Among 11 crystals of three elements, we look for a density of 4.0 g/cm³ within 0.2 g/cm³, running PBE calculations in the unnamed plane-wave code for one candidate at a time.

The following table gives the known mean atomic mass for each candidate.

| candidate | structure | mean atomic mass (u) |
|---|---|---|
| MgSn3S6 | P-31m | 57 |
| ZnBe2Te3 | P3m1 | 78 |
| Mg3SiO | Pm-3m | 23 |
| YRu3Si | Pm-3m | 84 |
| Mg5CdS6 | P-3m1 | 36 |
| ZrBr2Cl | P6/mmm | 72 |
| Hf3Ta2O | P6/mmm | 152 |
| Al3TeO4 | Pm-3m | 34 |
| Al3BN2 | Cmc2_1 | 20 |
| PdW2Si5 | Cmmm | 77 |
| SbP3S4 | P-43m | 43 |

Among crystals of three elements, a higher mean atomic mass mostly goes with a higher density, according to earlier results. The search uses this to pick candidates. The first candidate is SbP3S4, and its density comes out at 2.3 g/cm³. We are below the target and move to a higher mean atomic mass: PdW2Si5, at 77 u, yields 5.7 g/cm³. The linear estimate through the last two points is a mean atomic mass of 60 u. The nearest candidate still open is MgSn3S6, with 57 u. The result is 3.9 g/cm³. This crystal meets the criterion, and the search closes.